**Strain along [100] under uniaxial stress as a control parameter for the static permittivity of SiGeO4 (Cmmm)**

Calculations at the r2SCAN level with the unnamed code were used to find the strain along [100] under uniaxial stress for which the static permittivity of SiGeO4 (Cmmm) equals 12.77 to within 0.06. No runs are possible at settings other than -2.4, -1.2, 0, +1.2 and +2.4 %.

A value of 11.76 resulted from the initial run at 0 %. A second run at -2.4 % was made to determine the direction, since the first value was too low. It yielded 11.52. Since the previous change moved the result away from the target, the next run was made on the opposite side, at +1.2 %, yielding 12.13. As the target had not yet been reached, the setting was moved further to +2.4 %, where 12.80 was obtained. This is within the tolerance, and the search was therefore ended. Exactly 12.77 would be reached at approximately +2.35 %, as estimated by interpolation between the runs.